The question addressed here is at which biaxial strain in the (001) plane the volume per atom of Zn2CdO3 (Imm2) reaches 13.217 Å³, within 0.005 Å³, and it is answered by PBEsol calculations in VASP. Calculations are available only at 0, +1, +2 and +3 %, so the answer can be given only in terms of these settings.

Starting at +1 %, the first run returns 13.187 Å³.

The value obtained so far is too low, and since stretching a crystal usually gives it more volume, the next run was placed at +2 %, which gave 13.218 Å³.

The result is thus within the tolerance, which concludes the search after two runs.